At which biaxial strain in the (001) plane does GaN (zinc blende) attain a volume per atom of 11.60 Å³ within 0.01 Å³? I address this question with PBEsol in VASP 6.6.1. Only the settings 0, +0.8, +1.6 and +2.4 % could be computed, so the answer has to be chosen from among them.

The initial run at 0 % gives a value of 11.36 Å³. At this point my result was too low. It is known that stretching a crystal usually gives it more volume, so the next setting I chose was +0.8 %, and it yielded 11.45 Å³. The last two runs, joined by a straight line, put the target at roughly +2.13 %. At +2.4 %, the nearest available setting, I find 11.60 Å³. The result agrees with 11.60 Å³ within the tolerance, which concluded the search. In total I made three runs.